The volume per atom of ZnSe (wurtzite) as a function of share of Zn replaced by Hg

The task is to find the share of Zn replaced by Hg that brings the volume per atom of ZnSe (wurtzite) to 26.7 Å³ within 0.3 Å³. To this end, calculations were performed with Stillinger-Weber in LAMMPS 22 Jul 2025. Calculations can be carried out only at the following settings: 0, 25, 50, 75 and 100 %.

The initial run was made at 25 % and produced 24.0 Å³.

As the value is too low and the direction of the dependence is not yet known, a second run followed at 50 %, with the result 25.3 Å³.

A linear estimate from the last two results places the target at about 77 %. The run was made at 75 %, the closest setting available, and yielded 26.7 Å³.

This lies within the tolerance of the target, and the search is concluded after three runs.